Share of Sb replaced by P as a control on the mean nearest-neighbour distance of Al4SbAs3 (Pmm2)

We want the mean nearest-neighbour distance of Al4SbAs3 (Pmm2) at 2.439 Å, within 0.004 Å. Calculations with PBE in the unnamed plane-wave code tell us which share of Sb replaced by P achieves this. Runs are available at 0, 33.3, 66.7 and 100 % and at no other setting, so the answer must be one of these.

At 33.3 %, our first run yields 2.476 Å. The result is above the target. To find the direction, we run at 0 % as well, and obtain 2.508 Å. We fit a straight line to the last two runs and read off about 72 %. The run at 66.7 %, nearest to that, gives 2.453 Å. The last step goes the right way but not far enough, so we move on to 100 %. It gives 2.436 Å. With this value inside the tolerance, the search is complete after four runs.